Here we search among 12 crystals of space group P3m1 for one with a mean nearest-neighbour distance of 2.35 Å, within 0.02 Å. Each candidate is calculated in turn with PBEsol in CP2K. The mean atomic mass needs no new calculation. The values for all candidates are these:

| candidate | mean atomic mass (u) |
|---|---|
| MgZn3S4 | 43.6 |
| GePb | 139.9 |
| AlIn2P3 | 58.3 |
| AgAuSn2 | 135.6 |
| Cu2AsCl | 59.4 |
| TaWN2 | 98.2 |
| Al3SbAsP | 51.4 |
| TaSiGe2 | 88.6 |
| AlGa2As3 | 65.2 |
| Al2InSb3 | 89.0 |
| Ge11Sn | 76.5 |
| Cd4Se3S | 89.8 |

To choose the next candidate, we rely on a trend seen in earlier results for crystals of space group P3m1: a higher mean atomic mass mostly comes with a larger mean nearest-neighbour distance. We start with AgAuSn2, which gives 2.82 Å. Too high, so we move to a lower mean atomic mass and try Ge11Sn (76.5 u). Its result is 2.52 Å. That is too high, so next comes a crystal with a lower mean atomic mass: AlIn2P3, whose mean atomic mass is 58.3 u. It gives 2.46 Å. To bring the result down, we choose MgZn3S4, whose mean atomic mass is lower at 43.6 u. The calculation gives 2.34 Å. This is the crystal we were looking for, and the search ends here.